At what biaxial strain in the (100) plane is the volume per atom of WMo3Se3S5 (Cm) 19.1 Å³, to within 0.1 Å³? We find out with MACE-MPA-0+D3(BJ) calculations in MACE. Runs are possible only at 0, +0.8, +1.6 and +2.4 %.

At +0.8 %, the first result is 18.9 Å³.

The value so far is too low. Since stretching a crystal usually gives it more volume, the next run uses +1.6 %. It gives 19.1 Å³.

That is within the tolerance. The search ends after two runs.